**Selection among crystals that contain gallium by formation energy**

Which of 12 crystals that contain gallium has a formation energy of -0.757 eV/atom, within 0.010 eV/atom? The formation energy is calculated with PET-MAD-S 1.6+D3(BJ) in UPET 0.3.1, one candidate at a time.

Earlier calculations have already determined the mean nearest-neighbour distance of each candidate. These values are listed here.

```
candidate     structure  mean nearest-neighbour distance (Å)
GaInSb2            P3m1                                 2.69
Ga2InN3              Cm                                 1.97
GaInAs2            P3m1                                 2.49
GaAlAs2              Cm                                 2.44
GaIn3P4           P-43m                                 2.44
GaTe             P6_3mc                                 2.55
AlGaInN3           P3m1                                 1.94
Al2GaIn2Sb5        Imm2                                 2.68
Ga4SbAs3           Amm2                                 2.47
GaInP2             P3m1                                 2.40
AlGaIn2As2P2       Fmm2                                 2.44
Ga2PN            Pmc2_1                                 2.07
```

For crystals that contain gallium, earlier results indicate that a larger mean nearest-neighbour distance mostly goes with a higher formation energy. The search uses this relation.

The first candidate is GaIn3P4. Its formation energy comes out as -0.382 eV/atom. Since the value exceeds the target, we turn to a crystal with a smaller mean nearest-neighbour distance, AlGaInN3 (1.94 Å). Its result is -0.760 eV/atom. Since this value is within the tolerance of the target, the crystal is the one sought, found after two runs.